Searching over the strain along [1-100] under uniaxial stress to reach a target density for TaNbCo4 (R-3m)

The task was to find the strain along [1-100] under uniaxial stress that brought the density of TaNbCo4 (R-3m) to 11.73 g/cm³, within 0.01 g/cm³. Each run was a PBEsol calculation done in VASP. We could only run calculations at -3, -2, -1 and 0 %, so we limited the search to these settings.

As a starting point we chose 0 %. The result was 11.58 g/cm³. At this point the value was too low. We knew that stretching a crystal usually lowers its density, so we chose -1 % as the next setting, on the side that this pointed to. It gave 11.63 g/cm³. A straight line through the last two runs reached the target at about -3.0 %. The nearest setting available was -3 %, which gave 11.73 g/cm³. That result fell within the tolerance of the target, and we ended the search after three runs.

To review the procedure, the table below shows every run in the order in which it was performed.

```
strain (%)  density (g/cm³)
0                     11.58
-1                    11.63
-3                    11.73
```